To find which of 11 crystals that contain germanium reaches a minimum direct gap of 2.595 eV to within 0.100 eV, candidates were calculated in turn using PBEsol+D3(BJ) as implemented in SIESTA. The mean nearest-neighbour distance of each candidate is known from earlier calculations and is listed in the following table.

| candidate | structure | mean nearest-neighbour distance (Å) |
|---|---|---|
| GeSnO4 | Cmmm | 1.938 |
| Mg2Ge | antifluorite | 2.736 |
| ZnGeP2 | I-42d | 2.335 |
| MgGeO3 | C2/c | 1.815 |
| MgGeO3 | R-3c | 1.803 |
| Si2GeO6 | C222 | 1.633 |
| Si3GeO8 | Cmmm | 1.784 |
| MgGeO3 | R-3 | 1.910 |
| ZnGeO3 | R-3 | 1.907 |
| GeO2 | rutile | 1.898 |
| CdGeO3 | R-3 | 1.965 |

For crystals that contain germanium, earlier calculations indicate that the minimum direct gap is mostly smaller where the mean nearest-neighbour distance is larger. The search made use of this.

The initial candidate, CdGeO3, has a calculated minimum direct gap of 1.708 eV. This is too low, so a crystal with a smaller mean nearest-neighbour distance is taken next: Si3GeO8, with a mean nearest-neighbour distance of 1.784 Å. It gives 3.602 eV. From the last two results, a linear estimate points to a mean nearest-neighbour distance of about 1.880 Å. Among the crystals not yet calculated, GeO2 lies nearest, at 1.898 Å, and gives 1.080 eV. The straight line connecting the two most recent results reaches the target at a mean nearest-neighbour distance of about 1.830 Å, so MgGeO3 (C2/c), with 1.815 Å, is calculated next. It gives 2.565 eV. Its result meets the target of 2.595 eV within the tolerance, which identifies it as the crystal sought.